Using VASP with PBEsol, the search determines the pressure at which the minimum direct gap of SnSiO4 (P2_1/c) equals 2.06 eV, within a tolerance of 0.02 eV. Calculations are limited to a fixed set of settings, namely 0, 2.5, 5 and 7.5 GPa.

The search begins at 2.5 GPa, where the calculation gives 2.17 eV. The value lies above the target. Since one run alone does not reveal the direction, a second run is made at 0 GPa, which gives 2.07 eV. This meets the target within the allowed tolerance, and the search ends with two runs in total.